We looked for a crystal with an estimated Vickers hardness of 3.5 GPa, within 0.1 GPa, among 8 crystals of space group R3m that contain phosphorus. Each candidate was calculated in turn with PBE in CP2K. The formation energy of each candidate was known from earlier calculations and is listed in the following table.

| candidate | formation energy (eV/atom) |
|---|---|
| AlInSbP | -0.25 |
| In2AsP | -0.25 |
| AlIn3Sb2P2 | -0.14 |
| InBSbP | 0.12 |
| Al4AsP3 | -0.62 |
| Ga2AsP | -0.40 |
| B2PN | -0.30 |
| InBP2 | 0.13 |

For crystals of space group R3m that contain phosphorus, earlier work had found that the estimated Vickers hardness tended to be lower when the formation energy was higher. This served as a guide in choosing candidates.

1. The search began with Ga2AsP, which gave 7.0 GPa.
2. This was too high, so a crystal with a higher formation energy was taken next: AlInSbP, whose formation energy was -0.25 eV/atom. It gave 4.4 GPa.
3. Since the result was too high, the search moved to AlIn3Sb2P2, a crystal with a higher formation energy of -0.14 eV/atom. Its value was 3.5 GPa.

This result met the target of 3.5 GPa within the tolerance, so the crystal sought had been identified after three runs.